## Searching crystals that contain copper for a wanted minimum direct gap

This search covers 8 crystals that contain copper. The goal is a minimum direct gap of 0.47 eV, within 0.10 eV. Candidates are calculated one at a time with G0W0@r2SCAN in VASP. The structures used here come from an earlier relaxation with r2SCAN.

The mean atomic mass is already known for each candidate. The table lists it.

| candidate | structure | mean atomic mass (u) |
|---|---|---|
| CuBC4N4 | P-43m | 17.84 |
| Cu4SiGeS6 | P1 | 45.60 |
| CuSbS2 | Pnma | 62.36 |
| GaCu2BSe4 | I-4 | 65.44 |
| TlCu2BSe4 | I-4 | 82.27 |
| AlCu2BSe4 | I-4 | 60.10 |
| YCuO2 | P6_3/mmc | 46.11 |
| InCu2BSe4 | I-4 | 71.08 |

Earlier data on crystals that contain copper help here. In these, the minimum direct gap is mostly smaller where the mean atomic mass is higher. This tells us which candidate to try.

The first candidate is GaCu2BSe4. Its minimum direct gap comes out as 1.75 eV.

Too high. We move to a higher mean atomic mass and choose TlCu2BSe4 (82.27 u). The result is 0.43 eV.

The result is close enough to the target. This crystal is the answer.